# Locating the pressure at which WMoSe3S (P2_1/m) reached the desired band gap

In this section, the pressure was sought at which the band gap of WMoSe3S (P2_1/m) reached 1.161 eV to within 0.006 eV. The runs were made with G0W0@PBE in VASP. The calculations started from structures that had already been relaxed with r2SCAN+D3(BJ). No settings other than 0, 0.5, 1 and 1.5 GPa could be used for the runs.

The value obtained in the first run, at 0 GPa, was 1.244 eV. The first run used the extreme setting at one end of the available range, and its value was already too high. Only settings on one side of it could therefore bring the value down, and the next run used 0.5 GPa, which gave 1.200 eV. The last two runs, joined by a straight line, pointed to about 0.94 GPa. The next run was therefore made at 1 GPa, the nearest setting available, and gave 1.162 eV. This lay within the tolerance of the target, and the search ended there after three runs.